Calculations with PBEsol, done in Quantum ESPRESSO, are used to find the biaxial strain in the (001) plane at which the strain normal to the plane of Si2GeO6 (C222) comes to -2.4 %, within a tolerance of 0.3 %. For reference, the available settings are -2.4, -1.2, +1.2 and +2.4 %, and no others.

A first run is made at -2.4 %. The result is 2.9 %.

The value so far is too high. Since a crystal that is stretched in a plane usually gets thinner across it, the next run moves to +1.2 %, which gives -1.5 %.

A linear estimate from the last two runs puts the target near +1.9 %. The closest setting that can be used is +2.4 %, and it gives -3.1 %.

No setting meets the target of -2.4 %. The neighbouring settings +1.2 % and +2.4 % give results on either side of it, and both fall outside the tolerance. Of these, +2.4 % comes closest at -3.1 %. Interpolating linearly, the target would be reached at about +1.9 %.

Below, the runs described in this text are set out in the order they were done.

```
strain (%)  normal strain (%)
-2.4                      2.9
1.2                      -1.5
2.4                      -3.1
```